## Search for a target substitution energy among sulfur-doped crystals that contain nitrogen

Among 9 sulfur-doped crystals that contain nitrogen, we searched for one with a substitution energy of 0.880 eV to within 0.200 eV. Each candidate was calculated in turn with r2SCAN+rVV10 as implemented in the unnamed code.

Earlier calculations provide the distance to the site's neighbours for every candidate. These values are given in the following table.

```
candidate   crystal structure                     defect  mean distance to neighbours (Å)
HfTi2N3                  P2/m  S-doped, cell of 24 atoms                           2.3714
Sc2InN3                 P-3m1  S-doped, cell of 24 atoms                           2.4283
MnCN2                    R-3m  S-doped, cell of 32 atoms                           1.5829
BN                   wurtzite  S-doped, cell of 72 atoms                           1.7851
Y4HfN5                   I4/m  S-doped, cell of 30 atoms                           2.5865
W2N3                 P6_3/mmc  S-doped, cell of 40 atoms                           2.3952
ZrHf2Ta3N6               P3m1  S-doped, cell of 48 atoms                           2.3784
HfTi7N4                  Amm2  S-doped, cell of 24 atoms                           2.2683
Si3N4                  P6_3/m  S-doped, cell of 42 atoms                           2.1639
```

In earlier results for sulfur-doped crystals that contain nitrogen, crystals whose distance to the site's neighbours is larger mostly have a lower substitution energy. We rely on this trend when selecting candidates. The first calculation, for S-doped ZrHf2Ta3N6, gave 3.227 eV. The last result exceeded the target. We therefore moved to a larger distance to the site's neighbours and calculated S-doped Sc2InN3 (2.4283 Å), obtaining 1.542 eV. The value was too high. The next candidate, S-doped Y4HfN5, has a larger distance to the site's neighbours of 2.5865 Å, and it gave 0.867 eV. It is therefore the crystal that was looked for. The search required three runs.